The question was at which biaxial strain in the (100) plane the volume per atom of HfTiWMoO8 (Pmmm) reaches 11.716 Å³, within 0.020 Å³. We answered it with PBE calculations in VASP. Calculations could be set up at -2, -1, 0, +1 and +2 % and at no other settings.

A first run was made at +2 % and gave 11.956 Å³. Because stretching a crystal usually gives it more volume and the last result was too high, the next setting followed directly: 0 %. Its run gave 11.714 Å³.

The value was within the tolerance, so we stopped after two runs. Interpolated between the runs, exactly 11.716 Å³ would be reached at about +0.02 %.